Finding the biaxial strain in its plane that gives PbO (single layer) a chosen minimum direct gap

The aim is to find the biaxial strain in its plane giving PbO (single layer) a minimum direct gap of 2.615 eV, accurate to 0.010 eV. Each run is a PBEsol calculation in GPAW 26.7.0. Any answer must be taken from the settings that can actually be run, which are 0, +0.5, +1 and +1.5 %.

We start at 0 %, which gives 2.693 eV.

The first run used the setting at one end of the range, and its value came out too high. That leaves only the settings on one side, so +1 % is tried next. It gives 2.542 eV.

Drawing a straight line through the last two results puts the target at roughly +0.52 %. We therefore run at +0.5 %, the closest setting available, and get 2.615 eV.

That is within the tolerance, and the search is complete.